## Crystals of space group R-3m that contain nitrogen: locating a target Grüneisen parameter

The target is a Grüneisen parameter of 1.0, within 0.1, among 8 crystals of space group R-3m that contain nitrogen. Each candidate is calculated in turn with PBEsol, using Quantum ESPRESSO. Earlier calculations give the shear modulus of each candidate, as listed below.

| candidate | shear modulus (GPa) |
|---|---|
| CaCN2 | 20 |
| Sr2NCl | 32 |
| CdGeN2 | 83 |
| Al2PN | 55 |
| Ca2BrN | 39 |
| Zr2CN | 182 |
| Ca2N | 16 |
| NaTaN2 | 102 |

Among crystals of space group R-3m that contain nitrogen, a higher shear modulus has mostly gone with a larger Grüneisen parameter in earlier results, and the search uses this to choose.

For Ca2BrN, the first candidate, the calculation gives 1.5. Too high a value calls for a lower shear modulus. The candidate Ca2N, with 16 GPa, is calculated next and gives 0.7. Linear estimate: a shear modulus near 25 GPa. The closest remaining candidate is CaCN2, at 20 GPa, with a result of 1.0. That value meets the target of 1.0, so this crystal is the one looked for.